This section reports on a search for the biaxial strain in the (001) plane at which LaMn4Al8 (I4/mmm) attains a mean nearest-neighbour distance of 2.624 Å, with a tolerance of 0.002 Å. All runs use MACE-MPA-0 in MACE. Runs are possible at -2.25, -1.5, -0.75 and 0 % and at no other settings.

The initial run was made at 0 % and produced 2.647 Å. The value obtained so far is too high. Since stretching a crystal usually moves its atoms apart, the next run was made at -0.75 %, which gives 2.639 Å. A linear estimate from the last two results places the target at about -2.16 %. The run was made at -2.25 %, the closest setting available, and yielded 2.612 Å. A straight line through the last two runs reaches the target at about -1.58 %. The nearest available setting is -1.5 %, which gave 2.625 Å. This lies within the tolerance of the target, and the search is concluded after four runs.